### Finding the pressure that gives AlCuAg (P3m1) a target density

The question here is at which pressure the density of AlCuAg (P3m1) reaches 7.963 g/cm³, within 0.020 g/cm³. We answer it with LDA calculations in GPAW 26.7.0. Only the following settings are available for runs: 0, 3, 6 and 9 GPa.

To begin, we calculate at 0 GPa. The result is 7.793 g/cm³. The result so far is too low. Since pressure raises the density, the next run moves to 6 GPa, which gives 8.118 g/cm³. Going by a straight line through the two latest results, the target should be at roughly 3.1 GPa. So we take 3 GPa, the nearest available, and obtain 7.962 g/cm³. That is close enough to 7.963 g/cm³, and the search ends after three runs.